We look for the biaxial strain in the (100) plane that brings the strain normal to the plane of CaMgF4 (P4/mmm) to 1.11 %, with a tolerance of 0.20 %. Each run uses PBE in VASP 6.6.1. You can run the calculation only at -2, -1, +1 and +2 %.

You start at -2 % and obtain 1.98 %.

So far the result is too high. We know that a crystal that is stretched in a plane usually gets thinner across it. This tells us which side to search, and the next run uses -1 %, which gives 0.98 %.

The value is within the tolerance, and the search ends after two runs.

The interpolated setting for exactly 1.11 % is about -1.13 %.